Question: at which biaxial strain in the (0001) plane does the elastic constant C33 of GeSiC2 (R3m) reach 450.66 GPa, within 2.00 GPa? Answered with PBEsol calculations in Quantum ESPRESSO 7.5. Calculations can be done at 0, +0.8, +1.6 and +2.4 % only.

First run at 0 %: 462.90 GPa.

First run at an extreme setting: the value is too high. All remaining settings lie on one side of it. Next is +1.6 %, with a result of 440.34 GPa.

On a straight line through the last two runs, the target falls at about +0.87 %. The run at +0.8 %, closest to that, gives 451.44 GPa.

That lies close enough to the target of 450.66 GPa, and the search stops here after three runs.

Runs, in the order made:

```
strain (%),C33 (GPa)
0,462.90
1.6,440.34
0.8,451.44
```